## Which of the crystals of the WC type has the wanted elastic constant C12

Question: which of these 8 crystals of the WC type reaches an elastic constant C12 of 127.02 GPa, within 4.00 GPa? I answer it by calculating candidates one by one with PBEsol in GPAW 26.7.0. From earlier calculations, the candidates have the following mean nearest-neighbour distances.

```
candidate  mean nearest-neighbour distance (Å)
TaAs                                    2.6068
WC                                      2.1907
WN                                      2.1814
FeCo                                    2.3978
WGe                                     2.5647
NbP                                     2.5236
TaN                                     2.2177
TaP                                     2.5214
```

Among crystals of the WC type, a larger mean nearest-neighbour distance has mostly gone with a lower elastic constant C12 in earlier results, and this guides my choice.

1. The first candidate is TaN. Its elastic constant C12 is 217.44 GPa.
2. The value is too high, so the next candidate is NbP, with a larger mean nearest-neighbour distance of 2.5236 Å. It yields 121.07 GPa.
3. I draw a straight line through the last two results. It meets the target at a mean nearest-neighbour distance near 2.5047 Å, so I take TaP, with 2.5214 Å, and get 126.65 GPa.

The result for TaP, 126.65 GPa, reaches the target of 127.02 GPa after three runs in total.